Crystals of space group I-42m: locating a crystal with a chosen formation energy

We look among 12 crystals of space group I-42m for one with a formation energy of -1.1048 eV/atom, within 0.0400 eV/atom. The formation energy is calculated for one candidate at a time, with LDA in CP2K 2026.2.

For each candidate, the mean nearest-neighbour distance is known from earlier calculations. The values are as follows.

```
candidate   mean nearest-neighbour distance (Å)
Cu2HgSnTe4                               2.6061
AlGa2InAs4                               2.4562
ZnCu2GeSe4                               2.3712
KAg2SbTe4                                2.8270
Cu2HgGeTe4                               2.5785
Mg2AlAgSe4                               2.4533
GaIn3Te4                                 2.8643
Mg2ZnCdS4                                2.3664
Al2CuAgTe4                               2.5804
Rb2GaInSe4                               2.6888
KAg2AsO4                                 1.9845
Zn2AlAgO4                                1.8721
```

In earlier results for crystals of space group I-42m, a higher formation energy mostly comes with a larger mean nearest-neighbour distance. Candidates are chosen with this in mind. The first candidate is Cu2HgGeTe4. Its formation energy comes out at -0.0754 eV/atom. Too high, so a crystal with a smaller mean nearest-neighbour distance is tried: KAg2AsO4, at 1.9845 Å, which gives -1.1076 eV/atom. The tolerance is met. The search is complete after two runs.